Of 14 crystals that contain indium, one is sought whose effective electron mass comes to 0.347 mₑ, within 0.020 mₑ. Each candidate is calculated in turn with WC in GPAW 26.7.0. The geometries used here had been relaxed with PBE. The following table lists the minimum direct gap for every candidate, taken from earlier calculations.

```
candidate            minimum direct gap (eV)
AlGa3In2N6 (Cm)                         0.96
NbInC2 (P6_3mc)                         0.92
Ga4InP5 (Imm2)                          1.12
Al2InSbAs2 (Cm)                         0.51
Al2GaInS6 (R3)                          1.48
HfIn2GeO7 (Cm)                          2.28
Ga2InAsP2 (I-4m2)                       0.45
In2GeSnO7 (Cm)                          1.43
Sc2GaInCd2O8 (C2/m)                     1.79
AlGaInP3 (P3m1)                         0.92
ScInO3 (R32)                            2.92
AlInO3 (R32)                            2.53
Sc3InO6 (Cm)                            3.43
Ga3In2P5 (Imm2)                         0.81
```

Earlier results for crystals that contain indium show that those with a larger minimum direct gap mostly have a larger effective electron mass. This guides the choice among the candidates.

The search starts with Sc2GaInCd2O8, which gives 0.248 mₑ.

The value is too low. With a larger minimum direct gap of 2.28 eV, HfIn2GeO7 is next and gives 0.354 mₑ.

At 0.354 mₑ, HfIn2GeO7 reaches the target of 0.347 mₑ, after two runs.